Exercise: which of 13 crystals of space group R3m has a minimum direct gap of 2.875 eV, within 0.100 eV? The minimum direct gap is calculated one candidate at a time with rSCAN in VASP.

Values of volume per atom for the candidates, known from earlier calculations, are given in the table.

| candidate | volume per atom (Å³) |
|---|---|
| B2AsP | 12.629 |
| AlInAs2 | 25.532 |
| Tl3AsO3 | 21.016 |
| BaTiO3 | 13.089 |
| Al3In2As3P2 | 23.945 |
| MgHgTeSe | 30.999 |
| Tl3AsSe3 | 30.145 |
| In2AsP | 27.047 |
| YAlO3 | 12.176 |
| MgSiN2 | 10.744 |
| Al3B2As3P2 | 18.207 |
| AlSbAsN | 20.535 |
| ZrSiC2 | 13.297 |

For crystals of space group R3m, earlier results indicate that the minimum direct gap is mostly smaller where the volume per atom is larger. The choice of candidates follows this trend. For Al3In2As3P2, the first candidate, the calculation gives 1.329 eV. The result falls short of the target. We therefore choose B2AsP, whose volume per atom is smaller (12.629 Å³), and obtain 2.944 eV. This crystal is the one sought, and the search ends.